We look for the strain along [111] under uniaxial stress at which SiGe (zinc blende) has a mean nearest-neighbour distance of 2.404 Å, within 0.003 Å, and run optB86b-vdW calculations in VASP 6.6.1 to find it. The workflow accepts only -2, -1, 0, +1 and +2 % as settings, so the answer has to come from this list.

Starting at -2 %, we obtain 2.383 Å. The current value is too low. Physics tells us that stretching a crystal usually moves its atoms apart. On that basis we pick -1 % next and get 2.396 Å. A straight line through the last two points meets the target at roughly -0.4 %. At 0 %, the nearest setting, we get 2.410 Å. Between -1 % and 0 % there is no further setting to try, and neither result falls within the tolerance of the target. The best we have is 0 %, which gives 2.410 Å. Interpolating linearly, 2.404 Å would lie at about -0.4 %.